We determine the biaxial strain in the (001) plane at which the density of Nb2CrCN2 (Immm) reaches 7.196 g/cm³ to within 0.020 g/cm³, using PET-OMat-S calculations performed with UPET. The available runs are restricted to settings of 0, +1.2, +2.4 and +3.6 %.

We begin at 0 %, which gives 7.248 g/cm³. The value obtained so far is too high. Since stretching a crystal usually lowers its density, the next run used +2.4 %, which gave 7.053 g/cm³. A linear estimate based on the last two runs places the target near +0.6 %. The closest available setting is +1.2 %, which yields 7.149 g/cm³. No available setting meets the target of 7.196 g/cm³ within the tolerance. The adjacent settings 0 % and +1.2 % bracket it, and the nearer result is that of +1.2 %, namely 7.149 g/cm³. A straight line between the two results would reach the target near +0.6 %.

All runs described above are collected in the table below, in chronological order.

| strain (%) | density (g/cm³) |
|---|---|
| 0 | 7.248 |
| 2.4 | 7.053 |
| 1.2 | 7.149 |